**Finding a crystal with a specified bulk modulus among crystals that contain oxygen**

The search is for a crystal among 12 crystals that contain oxygen whose bulk modulus is 73.15 GPa within 3.00 GPa. Calculations with MACE-MPA-0 in MACE are done for one candidate at a time.

From earlier calculations, formation energy is available for every candidate and is given in the table below.

| candidate | formation energy (eV/atom) |
|---|---|
| Cs2Rb2Br2O (I4/mmm) | −1.5115 |
| LiRhO2 (R-3m) | −1.3325 |
| LaYSi2O7 (C2) | −3.3799 |
| Mg2Zn3CdO6 (Pm) | −1.8183 |
| LaTiSO6 (P312) | −2.3846 |
| Ag3SbO4 (P-43n) | −0.6940 |
| LaTaPb2O6 (C2/m) | −2.4819 |
| ZnCdO2 (P-6m2) | −1.2126 |
| TiZnO3 (Pna2_1) | −2.4721 |
| Zr3HfO8 (Immm) | −3.5387 |
| Sc2ZnSnO6 (P-6m2) | −2.4854 |
| Lu3GaO6 (R3) | −3.3225 |

Among crystals that contain oxygen, bulk modulus mostly falls as formation energy rises according to earlier results. This trend was used to pick the next candidate.

Starting with Mg2Zn3CdO6, a value of 148.72 GPa is found. As the result is above the target, Ag3SbO4 was chosen next for its higher formation energy (−0.6940 eV/atom). This gives 72.34 GPa. The search therefore stops here, since this is the crystal that was sought.